The aim is to establish the share of C replaced by B for which the mean nearest-neighbour distance of Hf2Nb4C5 (C2) lies within 0.01 Å of 2.29 Å. To this end, runs at several settings were made with PBE in VASP. The available settings are restricted to 0, 40, 60, 80 and 100 %, and no intermediate values can be computed.

The first run, at 40 %, gives 2.21 Å. As the result is too low and its dependence on the setting is not yet known, a second run is carried out at 60 %. The value obtained is 2.23 Å.

The direction was right, the distance too small. A run at 80 %, beyond the last setting, gives 2.25 Å. Since the last result approached the target without reaching it, the setting is moved further on, to 100 %, yielding 2.28 Å. This value lies within the tolerance, so no further runs are needed.